Calculations with PBEsol in VASP 6.6.1 are used to find the strain along [001] under uniaxial stress that gives AlGa4InN6 (Cmmm) a transverse strain of 0.236 %, with a tolerance of 0.050 %. Runs are available at -1.6, -0.8, +0.8 and +1.6 % and at no intermediate or further settings.

The first calculation is done at +1.6 % and gives -0.480 %. It is known that a crystal that is stretched in one direction usually shrinks across it. With the current value too low, this points to +0.8 % as the next setting. The run gave -0.246 %. The straight line through the two most recent results crosses the target at about -0.85 %. At -0.8 %, the nearest setting available, the result is 0.258 %. This is sufficiently close to the target of 0.236 %, so the search ends after three runs.

The following table gives every run described above, in the order performed.

| strain (%) | transverse strain (%) |
|---|---|
| 1.6 | -0.480 |
| 0.8 | -0.246 |
| -0.8 | 0.258 |